# Solving for biaxial strain in the (010) plane: the mean nearest-neighbour distance of SrZrCo4Ge4 (C2/m)

Which biaxial strain in the (010) plane yields a mean nearest-neighbour distance of 2.436 Å (within 0.001 Å) for SrZrCo4Ge4 (C2/m)? We answer with PBEsol calculations in GPAW. Runs are possible at 0, +0.75, +1.5 and +2.25 %, and at no other setting.

At 0 %, the first calculation yields 2.425 Å. We know that stretching a crystal usually moves its atoms apart. With the current value too low, this points to +0.75 %, which yields 2.431 Å. A linear estimate puts the target at about +1.37 %. The closest available setting is +1.5 %, which yields 2.436 Å. This meets the target: at +1.5 %, the value is 2.436 Å, close enough to 2.436 Å after three runs.